Sought: the biaxial strain in the (001) plane at which CdCu2GeSe4 (I-42m) has an in-plane stress of 1.060 GPa, within 0.100 GPa. Calculations with PET-OMat-S in UPET. Only the settings -2, -1, +1 and +2 % are available for runs.

Run 1 at −1 %: −0.659 GPa. It is known that more stretching needs more tensile stress. With the value too low, this favours +2 %, which gives 1.094 GPa. That matches 1.060 GPa within tolerance, and the search stops here, after two runs.